**The band gap of crystals that contain sulfur: a targeted search**

The question addressed here is which of 9 crystals that contain sulfur reaches a band gap of 1.363 eV, allowing a deviation of 0.030 eV. Candidates were calculated singly with B3LYP in the unnamed plane-wave code. The crystal structures used here had previously been relaxed with PBE+D3(BJ).

The mean atomic mass is available for all candidates and is tabulated here.

```
candidate             mean atomic mass (u)
AlGa3In4Se6S2 (P3m1)                  77.1
HfPtSe2S2 (P2/m)                      99.3
Al2In2Se3S (P3m1)                     69.1
TiPtSe2S2 (P2/m)                      77.5
PtSnSe2S2 (P2/m)                      89.3
Ga2In2Se3S (P3m1)                     79.8
ZrPtSe2S2 (P2/m)                      84.7
AlGaIn2Se3S (P3m1)                    74.4
Al3GaIn4Se6S2 (P3m1)                  71.7
```

Among crystals that contain sulfur, a higher mean atomic mass has in earlier results mostly gone together with a smaller band gap, and the search makes use of this.

The first candidate is Al2In2Se3S, whose band gap comes out as 2.208 eV.

The next candidate is PtSnSe2S2, selected for its higher mean atomic mass of 89.3 u, since the previous value was too high. Its result is 1.277 eV.

The last two results define a straight line. It reaches the target at a mean atomic mass of about 87.4 u. Among those left, ZrPtSe2S2 is closest, at 84.7 u, and gives 1.382 eV.

Since the value is within the tolerance, this crystal is identified as the one sought, and no further candidates need to be examined.